The aim is to find, among 14 crystals that contain aluminium, one with a band gap of 3.06 eV within 0.10 eV. Candidates are calculated one after the other with B3LYP in VASP. The geometries were taken from an earlier relaxation with PBE. The table below gives the known mean atomic mass of every candidate.

```
candidate              mean atomic mass (u)
Al3As2P (P3m1)                           44
ScAl2N3 (Cmc2_1)                         23
Al5As2P3 (I-4m2)                         38
Al3BAs4 (Pm)                             49
Al3SbAsP (Imm2)                          51
ScAlCu2O4 (P-3m1)                        33
Al2InN3 (Cmc2_1)                         35
Al3InAs4 (Pm)                            62
La2YAlO6 (Pm)                            49
Y2Sc4AlGa3In2N12 (C2)                    41
YAlO3 (R32)                              33
AlGaCu2O4 (P-3m1)                        36
AlGaSbP (R3m)                            62
Al2BSb2As (P3m1)                         64
```

The choice is guided by earlier results for crystals that contain aluminium, in which a higher mean atomic mass mostly coincides with a smaller band gap.

A first calculation for Al3SbAsP gives 2.33 eV. This is too low, so a crystal with a lower mean atomic mass is next: Al3As2P, with a mean atomic mass of 44 u. It gives 2.77 eV. A linear estimate from the last two results places the target near a mean atomic mass of 39 u. The closest remaining candidate is Al5As2P3, at 38 u, with 2.81 eV. The result falls short of the target. The next candidate therefore has a lower mean atomic mass: AlGaCu2O4 (36 u), which gives 3.13 eV. This result lies within the tolerance, so this crystal is the one looked for.